The aim is to find the share of O replaced by N that brings the gap between filled and empty levels of SiO2 (Ima2) to 0.94 eV within 0.05 eV, using PBE calculations performed in CP2K. Before these calculations, all structures were relaxed with PBEsol. The available runs are restricted to the settings 0, 4.17, 6.25 and 12.5 %.

The search starts at 0 %, where the result is 5.67 eV. Because the initial run was made at the extreme setting and its value was too high, the search could continue in one direction only. At 6.25 % the value is 1.09 eV. The last step brought the result closer without reaching the target. A further step to 12.5 % gives 0.97 eV. With this result the target of 0.94 eV is met within the tolerance, and the search ends.

The following table summarises every run in the order in which it was carried out.

```
share replaced (%)  gap between filled and empty levels (eV)
0                                                       5.67
6.25                                                    1.09
12.5                                                    0.97
```